## How the density of Cu2AgSn (Pmn2_1) depends on biaxial strain in the (001) plane: status of the search

I am looking for the biaxial strain in the (001) plane at which the density of Cu2AgSn (Pmn2_1) comes to 9.52 g/cm³ (within 0.01 g/cm³), using PET-OMAD-S in UPET 0.3.1. For this question I am limited to the settings -1, -0.5, 0, +0.5 and +1 %, and I cannot place runs between them.

At -1 % I get 9.68 g/cm³.

The value so far was too high. Since stretching a crystal usually lowers its density, I moved to -0.5 %, on the side this points to, and obtained 9.65 g/cm³.

The change was in the right direction but too small. At 0 %, further along, the result is 9.60 g/cm³.

Drawing a straight line through the last two results, I estimate the target at roughly +0.80 %. I ran the closest available setting, +1 %, and got 9.51 g/cm³.

This is within the tolerance, so I stopped the search after four runs.

For reference, here are the runs from this report in the order in which I carried them out.

```
strain (%)  density (g/cm³)
-1                     9.68
-0.5                   9.65
0                      9.60
1                      9.51
```